### Tuning the volume per atom of MnNi (CsCl type) through the strain along [111] under uniaxial stress

At which strain along [111] under uniaxial stress does MnNi (CsCl type) attain a volume per atom of 12.26 Å³ within 0.02 Å³? I address this question with MACE-MPA-0 in MACE 0.3.16. Calculations were feasible at -4.5, -3, -1.5 and 0 % and at no other setting.

The initial run at -3 % gives a value of 12.39 Å³. At this point my result was too high. It is known that stretching a crystal usually gives it more volume, so the next setting I chose was -4.5 %, and it yielded 12.27 Å³. This is close enough to 12.26 Å³ to meet the tolerance, and I stopped there.